Which of 10 crystals of space group Pm-3m that contain nitrogen has a volume per atom of 9.9 Å³, within 0.1 Å³? We calculate the volume per atom one candidate at a time with r2SCAN in the unnamed plane-wave code.

The following table collects the mean atomic mass, which is known in advance for all candidates.

```
candidate,mean atomic mass (u)
Ca3SnN,50.59
Nb4C3N,52.71
Sc3NbN4,35.48
YAl3N4,28.23
HfIn3N4,72.37
ZrIn3N4,61.46
Cr3CuN,46.71
Co3InN,61.13
Ti4BN3,30.54
Sc3ZrN4,35.27
```

Among crystals of space group Pm-3m that contain nitrogen, a higher mean atomic mass has mostly gone with a larger volume per atom in earlier results, which helped direct the search.

1. Starting with Cr3CuN, the calculated volume per atom is 10.6 Å³.
2. This is too high, so a crystal with a lower mean atomic mass comes next: Sc3NbN4, whose mean atomic mass is 35.48 u. It gives 11.0 Å³.
3. Against the rule of thumb, the step to Sc3NbN4 moved the result away from the target. The mean atomic mass is therefore not all that matters, and we carry on. With the result too high, the search moves to Ti4BN3, whose mean atomic mass of 30.54 u is lower, and obtains 9.9 Å³.

That places it within the tolerance, and the search concludes after three runs.